Setting the mean nearest-neighbour distance of Rh2O3 (R-3c) by adjusting the biaxial strain in the (0001) plane

At what biaxial strain in the (0001) plane does Rh2O3 (R-3c) reach a mean nearest-neighbour distance of 2.067 Å, to within 0.001 Å? Calculations with PET-OMat-S in UPET 0.3.1 answer this. The set of possible runs is fixed: 0, +1, +2 and +3 %.

A first calculation at +3 % yields 2.078 Å. So far the result is too high, and we know that stretching a crystal usually moves its atoms apart. That points to +1 % as the next setting. It gives 2.057 Å.

A linear estimate from the last two runs gives about +2.0 %. The nearest setting we can use is +2 %, and it yields 2.067 Å. This meets the target of 2.067 Å within the tolerance, so no further runs are needed.